This search looked among 14 crystals that contain aluminium for one with a density of 6.15 g/cm³, within 0.20 g/cm³, calculating one candidate after another with PBEsol in the unnamed plane-wave code. Each candidate's mean atomic mass, known beforehand, is given in the table below.

```
candidate            mean atomic mass (u)
AlGa5N6 (P31m)                       38.3
TaAl6Cu (P4/mmm)                     50.8
AlAsN2O (Cc)                         29.2
Al2Cu (Cmcm)                         39.2
AlAgTe2 (P3m1)                       97.5
ScAl2InO6 (I-42m)                    31.0
AlInBi2 (R-3m)                      139.9
AlCo2 (P-3m1)                        48.3
LaLuAl2O6 (P-3m1)                    46.4
Al2SnO5 (Cmcm)                       31.6
TiAl2Ag (P4/mmm)                     52.4
Nb2AlCo7Mo3 (R3m)                    70.2
AlGaFe3 (R-3m)                       52.8
AlGa2Cd3Bi3Te3 (Cc)                 126.1
```

The candidates were ordered using earlier results for crystals that contain aluminium: in those, a higher mean atomic mass mostly meant a higher density.

The search began with ScAl2InO6, which gave 5.35 g/cm³. Since the value fell short of the target, TaAl6Cu, with its higher mean atomic mass of 50.8 u, was taken next, giving 5.54 g/cm³. By a straight line through the last two points, the target lay at a mean atomic mass of about 114.4 u. Among the remaining candidates AlGa2Cd3Bi3Te3 was nearest (126.1 u) and gave 6.36 g/cm³. From the last two results, a linear estimate placed the target near a mean atomic mass of 106.8 u. The candidate closest to this, AlAgTe2 with 97.5 u, gave 6.20 g/cm³. This crystal met the target within the tolerance, so the search ended here.